# Sc3AlN4 (C2/m): setting the mean nearest-neighbour distance with the shear strain between [100] and [010]

The question here is at which shear strain between [100] and [010] the mean nearest-neighbour distance of Sc3AlN4 (C2/m) reaches 2.167 Å, within 0.004 Å. We answer it with PBE calculations in SIESTA. The available settings are limited to 0, +2.25, +4.5 and +6.75 %.

The first run, at 0 %, gives 2.180 Å. The first run already used a setting at one end of the range, and its result came out too high. That leaves only the settings on one side, so the next run uses +4.5 %, which gives 2.134 Å. A linear estimate from the last two runs points to about +1.3 %. The nearest setting we can use is +2.25 %, and it gives 2.159 Å. The target of 2.167 Å sits between the results for 0 % and +2.25 %, two neighbouring settings, but neither comes within the tolerance. The search therefore ends with no setting found. The closer result belongs to +2.25 % at 2.159 Å, and a straight line between the two gives about +1.4 % as the point where the target would be met.